How the lattice parameter c of Hf2WSiC4 (P3m1) depends on pressure

We want the pressure at which Hf2WSiC4 (P3m1) has a lattice parameter c of 10.8653 Å, give or take 0.0080 Å. I used PET-OMAD-S in UPET 0.3.1 to find it. The runs are limited to 0, 2, 4 and 6 GPa.

Starting at 0 GPa, I got 10.9655 Å. Right now the value is too high. Since pressure usually shortens the lattice parameters, I moved to 2 GPa. The value there is 10.9147 Å. From the last two runs, a linear estimate gives about 3.9 GPa. The closest available choice is 4 GPa. The result there is 10.8639 Å. That result meets the target within the tolerance. No further runs are needed.